The task was to find a crystal with a band gap of 1.056 eV, within 0.100 eV, among 14 crystals that contain tin. Calculations used PBE in PySCF 2.15.1, one crystal after another. For each candidate, the mean atomic mass was known in advance. The table gives it.

```json
[
  {"candidate": "GeSn2C", "structure": "P3m1", "mean atomic mass (u)": 80.52},
  {"candidate": "Si3GeSnC3", "structure": "P3m1", "mean atomic mass (u)": 38.95},
  {"candidate": "K2SnBr6", "structure": "Fm-3m", "mean atomic mass (u)": 75.15},
  {"candidate": "TiSnPb2O6", "structure": "Amm2", "mean atomic mass (u)": 67.70},
  {"candidate": "Si21Ge2Sn", "structure": "Cmm2", "mean atomic mass (u)": 35.57},
  {"candidate": "Ba2TiSnO6", "structure": "Fm-3m", "mean atomic mass (u)": 53.72},
  {"candidate": "FeSn", "structure": "P6/mmm", "mean atomic mass (u)": 87.28},
  {"candidate": "Ge5SnN8", "structure": "F-43m", "mean atomic mass (u)": 42.42},
  {"candidate": "BaTiSnPbO6", "structure": "Imm2", "mean atomic mass (u)": 60.71},
  {"candidate": "TiSnPb2O6", "structure": "R3m", "mean atomic mass (u)": 67.70},
  {"candidate": "Ge6SnPb", "structure": "Pm", "mean atomic mass (u)": 95.21},
  {"candidate": "SnC", "structure": "zinc blende", "mean atomic mass (u)": 65.36},
  {"candidate": "CdSnTeSe", "structure": "R3m", "mean atomic mass (u)": 109.42},
  {"candidate": "AgSn2", "structure": "fluorite", "mean atomic mass (u)": 115.10}
]
```

Among crystals that contain tin, a higher mean atomic mass had mostly gone with a smaller band gap in earlier results. We used this to choose. We started with Ge6SnPb. It gave 0.000 eV. Below the target. A crystal with a lower mean atomic mass was needed. We took TiSnPb2O6 (Amm2) (67.70 u), which gave 1.858 eV. We drew a straight line through the last two results. It reached the target at a mean atomic mass of about 79.57 u. The closest remaining candidate was GeSn2C (80.52 u). It gave 0.000 eV. The linear estimate gave a mean atomic mass of about 73.23 u. K2SnBr6, at 75.15 u, was the nearest candidate left. Its result was 1.107 eV. That result lay within the tolerance. This was the crystal looked for, found after four runs.